For In2Se3 (P6_1), the biaxial strain in the (0001) plane is sought at which the strain normal to the plane equals -0.8 % to within 0.1 %. The calculations use r2SCAN in VASP. Runs can be carried out at the following settings only: -1, -0.5, +0.5 and +1 %.

At -0.5 %, the first calculation yields 0.3 %.

It is known that a crystal that is stretched in a plane usually gets thinner across it. With the current value too high, this points to +1 % as the next setting, which gives -0.8 %.

The target is -0.8 %, and this result falls within the tolerance. The search ends after two runs.